Screening crystals that contain zirconium for a particular effective hole mass

Here, 11 crystals that contain zirconium are candidates for an effective hole mass of 1.259 mₑ, with a tolerance of 0.040 mₑ. Their effective hole masses are calculated singly with LDA, run in SIESTA, until one fits.

Each candidate's band gap is known from earlier work of this kind and is shown in the following table.

\begin{tabular}{lrr}
\hline
candidate & structure & band gap (eV) \\
\hline
BaZr2PbO6 & Amm2 & 3.34 \\
ZrO2 & fluorite & 3.26 \\
ZrSi4Sn3S2O14 & Pm & 0.87 \\
ZrCdO3 & R3c & 2.71 \\
ZrSiC2 & P3m1 & 0.66 \\
ZrPbSeO2 & P4/mmm & 0.97 \\
ZrNCl & R-3m & 1.66 \\
ZrCoP & half-Heusler & 1.32 \\
BaSrZr2O6 & Amm2 & 3.16 \\
ZrSnPb2O6 & P4/mmm & 2.28 \\
ZrSi2SnSO7 & Cm & 1.48 \\
\hline
\end{tabular}

Among crystals that contain zirconium, previous calculations indicate that a larger band gap usually goes with a larger effective hole mass. This trend informs which candidate to examine next.

The first candidate is ZrSi4Sn3S2O14, whose effective hole mass comes out as 1.071 mₑ. With the value below the target, ZrCoP is chosen for its larger band gap of 1.32 eV. Its result is 1.198 mₑ. A linear estimate from the last two results gives a band gap of about 1.54 eV. ZrSi2SnSO7 is nearest among those left. Its band gap is 1.48 eV, and it gives 1.221 mₑ. With this value close to 1.259 mₑ, the search has found its crystal after three runs.